The search covers 14 crystals of space group R-3m, with a target Debye temperature of 204.71 K and a tolerance of 20.00 K. The Debye temperature of one candidate at a time is calculated with SevenNet-0 in SevenNet.

Values of mean nearest-neighbour distance for all candidates are available from previous calculations:

\begin{tabular}{lr}
\hline
candidate & mean nearest-neighbour distance (Å) \\
\hline
Ti3Mo2 & 2.7124 \\
MgAg & 2.8921 \\
Ti3Nb2N5 & 2.1561 \\
Sn4BiSb3O14 & 2.1455 \\
HfAlC2 & 2.2126 \\
Sc3GaN4 & 2.2144 \\
Mg4ZnO5 & 2.1295 \\
Al2Fe5 & 2.4531 \\
Zr3HfO8 & 2.2124 \\
Sc3InN4 & 2.2634 \\
In2TeS & 2.9622 \\
CoNi4Si10 & 2.3286 \\
Sc3AlN4 & 2.1886 \\
ScHgF4 & 2.2032 \\
\hline
\end{tabular}

Earlier results for crystals of space group R-3m show that a larger mean nearest-neighbour distance mostly comes with a lower Debye temperature. This trend guides the choice of candidates.

The calculation for Ti3Mo2, chosen first, gives a Debye temperature of 278.97 K. The result is too high. The next candidate, MgAg, has a larger mean nearest-neighbour distance (2.8921 Å) and gives 215.81 K. This lies inside the tolerance, which identifies this crystal as the one sought.